Which of 9 crystals that contain lead has a minimum direct gap of 1.456 eV, within 0.080 eV? I calculate the minimum direct gap with PBEsol in FLEUR, one candidate at a time. Before these calculations, I relaxed the crystal structures with LDA.

The mean atomic mass of all candidates is known beforehand. It is given in the following table.

```
candidate                   mean atomic mass (u)
Ba2ZrPbO6 (P4/mmm)                         66.91
CsPbBr3 (I4/mcm)                          115.96
CsPbBr3 (cubic perovskite)                115.96
Ba2HfPbO6 (P4/mmm)                         75.63
SiPbO3 (cubic perovskite)                  56.66
BaZr2PbO6 (Cm)                             62.30
SrHf2PbO6 (Fm-3m)                          74.78
BaZr2PbO6 (Pmm2)                           62.30
PbTiO3 (cubic perovskite)                  60.61
```

Earlier results for crystals that contain lead show that those with a higher mean atomic mass mostly have a smaller value of minimum direct gap. I use this to choose the next candidate.

First I calculate Ba2HfPbO6 and get 2.048 eV.

That is too high, so I take a crystal with a higher mean atomic mass next: CsPbBr3 (I4/mcm), whose mean atomic mass is 115.96 u. It gives 1.499 eV.

With this crystal the search is complete after two runs.